Dependence of the strain normal to the plane of LiHF2 (R-3m) on biaxial strain in the (0001) plane

At which biaxial strain in the (0001) plane does LiHF2 (R-3m) reach a strain normal to the plane of −0.39 %, within 0.05 %? This is determined by calculations with PBE in VASP. The permitted settings are -2, -1, +1 and +2 %. No other values can be requested.

The first run, at −2 %, gives 0.56 %. The current value is too high. Since a crystal that is stretched in a plane usually gets thinner across it, the next setting is +1 %, which gives −0.28 %. Right direction, insufficient step. Next run at +2 %: −0.55 %. No setting reaches the target. +1 % and +2 % are neighbouring settings whose results bracket −0.39 %, but neither lies within the tolerance. The closest is +1 %, with −0.28 %. Linear interpolation between the two results reaches −0.39 % at about +1.4 %.